# Which of the crystals that contain gallium has the wanted minimum direct gap

Using HSE06 in VASP, we calculate the minimum direct gap of 8 crystals that contain gallium one at a time until one lies within 0.1 eV of 2.4 eV.

The mean atomic mass of every candidate is already known and is listed below.

| candidate | mean atomic mass (u) |
|---|---|
| AlGaIn2N4 (Cmmm) | 47.80 |
| Ga2BAs2P (Imm2) | 55.18 |
| GaIn6P7 (R3) | 69.68 |
| Ga2In3P5 (I-4m2) | 63.88 |
| Ga2CuAgSe4 (I-4) | 78.34 |
| GaAlP2 (P3m1) | 39.66 |
| Ga2TeSe (Ima2) | 86.50 |
| Al2Ga3SbP4 (R3m) | 50.88 |

For crystals that contain gallium, earlier results link a higher mean atomic mass to a smaller minimum direct gap in most cases. The choice of candidates follows this rule.

For Al2Ga3SbP4, the first candidate, the calculation gives 0.8 eV. We need a higher value and therefore a lower mean atomic mass. The next candidate, GaAlP2 (39.66 u), yields 2.4 eV. This crystal is the one that was looked for, and the search ends.